Task: among 13 crystals that contain gallium, find one whose longitudinal speed of sound is 4.236 km/s, within 0.100 km/s. The longitudinal speed of sound comes from PBEsol calculations in VASP 6.6.1, done one at a time.

The candidates and their known mean atomic masses are as follows.

| candidate | mean atomic mass (u) |
|---|---|
| TiGaN2 (P4/mmm) | 36.40 |
| GaIn5SbAs5 (P3m1) | 95.02 |
| AlGaIn2SeS3 (Pm) | 62.69 |
| GaAlAs2 (P3m1) | 61.64 |
| Ga5InAs6 (P3m1) | 76.08 |
| AlGa2InSb4 (P-42m) | 96.04 |
| Ga3SbP2 (I-4m2) | 65.48 |
| GaIn3As4 (P-43m) | 89.23 |
| Ga4SeS3 (Pm) | 56.76 |
| Ga2InP3 (Imm2) | 57.86 |
| Zr3Ga (Cu3Au type) | 85.85 |
| GaP (R-3m) | 50.35 |
| RbHf2GaO6 (P4/mmm) | 60.82 |

For crystals that contain gallium, earlier results show that the longitudinal speed of sound is mostly lower where the mean atomic mass is higher. This helps in choosing which candidate to try.

The first calculation, for Zr3Ga, gives 5.066 km/s. That is too high, so the next candidate has a higher mean atomic mass: AlGa2InSb4, with 96.04 u. It gives 3.968 km/s. A straight line through the last two results puts the target at a mean atomic mass of about 93.55 u. Of the remaining candidates, GaIn5SbAs5 comes nearest, with 95.02 u, and gives 3.976 km/s. The value lies below the target, so the next candidate needs a lower mean atomic mass. GaIn3As4, with 89.23 u, gives 4.177 km/s. This is the crystal the search was aiming for.